Adjusting pressure to reach a target Fermi velocity in Sb (bcc)

Target for this search: a Fermi velocity of 16.84 ×10⁵ m/s for Sb (bcc), within 0.03 ×10⁵ m/s, set by choosing the pressure. The runs are done with HSE06 in VASP. The available settings are 0, 1, 2 and 4 GPa, and runs at settings in between are not possible.

Starting at 0 GPa, the calculation gives 16.66 ×10⁵ m/s. Too low at the extreme setting means the remaining settings are all on one side. The next run uses 2 GPa and returns 17.03 ×10⁵ m/s. Following a linear estimate from the last two results, the target lies near 1.0 GPa, so the next run is at 1 GPa. It gives 16.85 ×10⁵ m/s. The search is complete after three runs, since the value meets the tolerance.

All of the runs mentioned above appear in the following table, in the order they were carried out.

| pressure (GPa) | mean Fermi velocity (×10⁵ m/s) |
|---|---|
| 0 | 16.66 |
| 2 | 17.03 |
| 1 | 16.85 |